Among 12 films that contain arsenic, I looked for one with an ionisation energy of 5.889 eV, within 0.040 eV, calculating one at a time with r2SCAN in the unnamed plane-wave code.

For each candidate, the mean nearest-neighbour distance is known from previous calculations:

| candidate | crystal structure | film | mean nearest-neighbour distance (Å) |
|---|---|---|---|
| AlGa2AsP2(11-20) | P3m1 | 5.9 Å | 2.35 |
| Ga2In3As5(11-20) | R3m | 6.3 Å | 2.52 |
| Al3Ga3Sb2As4(010) | Cm | 18.8 Å | 2.48 |
| CoAs2O6(10-11) | P-31m | 9.1 Å | 1.82 |
| GaAs(11-20) | wurtzite | 12.0 Å | 2.43 |
| AlAs(10-10) | wurtzite | 10.4 Å | 2.41 |
| Ag3AsS4(100) | Pmn2_1 | 11.6 Å | 2.30 |
| CdGeAsP(11-20) | R3m | 8.1 Å | 2.40 |
| GaInAsP(010) | Cm | 10.3 Å | 2.43 |
| ZnInAsTe(11-20) | R3m | 10.7 Å | 2.53 |
| Ga2SbAs(11-20) | P3m1 | 6.3 Å | 2.49 |
| AlGaInAs3(10-10) | P6_3mc | 7.1 Å | 2.46 |

Among films that contain arsenic, a larger mean nearest-neighbour distance has mostly gone with a lower ionisation energy in earlier results. That steered which candidate I picked next. Starting with CdGeAsP(11-20), I got an ionisation energy of 5.022 eV. Too low, so I picked Ag3AsS4(100), whose mean nearest-neighbour distance of 2.30 Å is smaller. Its result was 5.900 eV. Since this is within the tolerance, this crystal is the answer, found after two runs.